# Control of band gap in BeO (P4_2/mnm) by biaxial strain in the (001) plane

We determine, with PBEsol calculations in the unnamed code, the biaxial strain in the (001) plane that brings the band gap of BeO (P4_2/mnm) to 6.963 eV within 0.020 eV. The available settings are limited to -2, -1, 0, +1 and +2 %.

A first calculation at -1 % gives 7.196 eV. This exceeds the target. A second run at 0 % is needed to find the direction, and it gives 7.088 eV. A straight line through the two latest runs meets the target at roughly +1.2 %. The next run is therefore at +1 %, the nearest available setting, giving 6.973 eV. With this result inside the tolerance, the search is complete after three runs.